**Locating the shear strain between [100] and [010] at which Zr3HfO8 (Pmm2) attains a given minimum direct gap**

At which shear strain between [100] and [010] does the minimum direct gap of Zr3HfO8 (Pmm2) come to 4.005 eV, to within 0.010 eV? This question is addressed through LDA calculations carried out in GPAW. The geometries were not relaxed in the present calculations. They had been relaxed earlier with PBEsol. The available settings are limited to 0, +1.5, +3 and +4.5 %, and calculations at intermediate values are not possible.

The initial run was made at +4.5 % and produced 3.897 eV.

The starting setting was the most extreme one available. Its value fell short of the target. Settings on the far side do not exist, so the search moved the other way. With +3 %, the value is 4.003 eV.

This value agrees with the target of 4.005 eV within the tolerance, and the search ends here.